This memo records a search for the pressure at which ZrMn4Al8 (I4/mmm) has a lattice parameter a of 8.525 Å, within 0.006 Å, using r2SCAN in VASP 6.6.1. Only the settings 0, 2, 4, 6 and 8 GPa can be run.

Starting at 0 GPa, the calculation gives 8.639 Å.

Pressure usually shortens the lattice parameters. With the value too high, this points to 2 GPa as the next setting. Result: 8.603 Å.

A straight line through the last two runs reaches the target at about 6.3 GPa. The nearest available setting is 6 GPa, which gives 8.537 Å.

The result moved toward the target but did not reach it, so the search continues to 8 GPa, which gives 8.506 Å.

The results for the adjacent settings 6 GPa and 8 GPa enclose 8.525 Å, yet each lies outside the tolerance. The closest result belongs to 6 GPa and amounts to 8.537 Å. Joining the two results by a straight line gives an estimate of about 6.8 GPa for the target.